Here is a search problem. For GeSnO4 (Cmmm), at which biaxial strain in the (001) plane does the mean nearest-neighbour distance come to 1.961 Å within 0.001 Å? The runs use SevenNet-l3i5 in SevenNet. For this exercise, a calculation can be done at 0, +1, +2 and +3 %, but not in between or beyond these values.

We start at +3 %. The result is 1.978 Å. The value so far is too high. Since stretching a crystal usually moves its atoms apart, the next setting should be +2 %. It gives 1.971 Å.

Using a linear estimate through the last two points gives about +0.6 %. The nearest setting is +1 %, and there the value is 1.961 Å. We are within the tolerance now, and the search stops.